# Finding the biaxial strain in the (10-10) plane that gives InGaZnO4 (R3m) a chosen band gap

The goal here is to find the biaxial strain in the (10-10) plane at which InGaZnO4 (R3m) has a band gap of 2.87 eV, within 0.01 eV. We answer this with mBJ, using VASP. Before these calculations, the structures had been relaxed with another method, HSE06. You may choose only among 0, +0.5, +1 and +1.5 %, since no other settings can be run.

At 0 %, the first run gives a value of 2.94 eV.

The first run used a setting at one end of the range, and its value came out too high. Only settings on one side remain, so the next run uses +0.5 %. It gives 2.90 eV.

A straight line through the last two runs reaches the target at about +0.87 %. The nearest available setting is +1 %, which gives 2.87 eV.

That is close enough to 2.87 eV, and no further runs are needed.